The aim is to find, among 11 crystals of space group P3m1, one with an effective electron mass of 0.11 mₑ (tolerance 0.02 mₑ). Each candidate is calculated in turn with LDA in GPAW with local orbitals. The structures had been relaxed with rev-vdW-DF2 beforehand. The minimum direct gap of each candidate is known from earlier calculations:

| candidate | minimum direct gap (eV) |
|---|---|
| W4Se7S | 1.04 |
| ZnPbNCl | 1.63 |
| InGe2BiS5 | 0.68 |
| PtSn2SeS5 | 1.15 |
| GeBiSb3S7 | 0.34 |
| ScGe2BiS5 | 0.89 |
| GeBi3SbTe7 | 0.33 |
| HfSn2SeS5 | 1.10 |
| SnPbSeS | 0.64 |
| ZrSn2SeS5 | 1.04 |
| Ge2BiSbTe5 | 0.43 |

Earlier results for crystals of space group P3m1 show that those with a larger minimum direct gap mostly have a larger effective electron mass. That guides the choice here. The calculated effective electron mass of ScGe2BiS5, the first candidate, is 0.72 mₑ. Too high, so next a crystal with a smaller minimum direct gap: GeBi3SbTe7 (0.33 eV), which gives 0.12 mₑ. This crystal meets the target within the tolerance. Total: two runs.